Search over strain along [001] under uniaxial stress for a chosen transverse strain of ZrPdSe4 (P2/m)

At which strain along [001] under uniaxial stress does the transverse strain of ZrPdSe4 (P2/m) come to −0.410 %, within 0.070 %? Calculations with rev-vdW-DF2 in VASP answer this. No values are stored for settings other than -2.4, -1.2, +1.2 and +2.4 %.

Starting at +2.4 % gives a value of −0.729 %. The value so far is too low. Since a crystal that is stretched in one direction usually shrinks across it, the next run uses −1.2 %, which gives 0.369 %. A straight line through the last two runs reaches the target at about +1.4 %. The nearest available setting is +1.2 %, which gives −0.370 %. Since this lies within the tolerance of the target, no further runs are needed.